Setting the strain along [001] under uniaxial stress to match a wanted basal-plane Drude plasma energy for RuO2 (rutile)

Goal of this workflow: a basal-plane Drude plasma energy of 3.569 eV (within 0.005 eV) for RuO2 (rutile), reached by adjusting the strain along [001] under uniaxial stress. Each run is a PBEsol calculation in the unnamed code. Calculations are possible at -1, -0.5, 0, +0.5 and +1 %, and at no other settings.

The first run, at 0 %, gives 3.612 eV. We are above the target, but one run does not give us a slope. At +0.5 %, the next run gives 3.590 eV.

Going by a straight line through the two latest results, the target should be at roughly +0.98 %. So we take +1 %, the nearest available, and obtain 3.571 eV. This is within the tolerance of the target, so the search stops here.